At which biaxial strain in the (001) plane does the in-plane stress of Sr2Cu2SiGe (Pmm2) come to 1.63 GPa, within 0.20 GPa? This question is addressed by PBEsol calculations performed with GPAW. Runs are available exclusively at -2, -1, +1 and +2 %, and no intermediate settings were examined.

The first calculation, at -2 %, gives -1.78 GPa. The result to date is too low. It is established that more stretching needs more tensile stress, so the search continues with -1 %, for which a value of -0.84 GPa is obtained. A linear estimate from the two latest runs gives approximately +1.6 %. Running at the nearest available setting, +2 %, yields 1.60 GPa. This value meets the target within the tolerance, and no further calculations are required.